For BN (zinc blende), the aim is a surface energy of 3.053 J/m², within 0.002 J/m², and the thickness of a film with (110) faces needed for it is sought through calculations with PET-OMAD-S in UPET 0.3.1. Runs could be performed at 3.8, 8.9, 14 and 19.1 Å and at no other settings.

Starting at 19.1 Å, the value obtained is 3.046 J/m². With the first run placed at the extreme end of the range and its result too low, the search could only move in one direction. 14 Å was therefore tried next, giving 3.047 J/m².

Continuing in the same direction to 8.9 Å gives 3.053 J/m², since the last step did not go far enough. The result falls within the tolerance, which concluded the search.

Below, each of the runs described in this section is listed in the order in which it was made.

```
thickness (Å)  surface energy (J/m²)
19.1                           3.046
14                             3.047
8.9                            3.053
```